# Reaching a wanted density in Ba2TaSnO6 (P4/mmm): a scan of the biaxial strain in the (100) plane

At which biaxial strain in the (100) plane does the density of Ba2TaSnO6 (P4/mmm) come to 7.286 g/cm³, within 0.020 g/cm³? This is answered with calculations using PET-OMat-S in UPET. At settings other than -1.2, 0, +1.2 and +2.4 %, no runs could be done.

A first run at 0 % results in 7.423 g/cm³. Up to this point the value was too high. It is known that stretching a crystal usually lowers its density, so the search moved to +1.2 % and obtained 7.285 g/cm³. This is within the tolerance, so the search ended after two runs. Exactly 7.286 g/cm³ would lie at about +1.19 %, based on interpolation between the runs.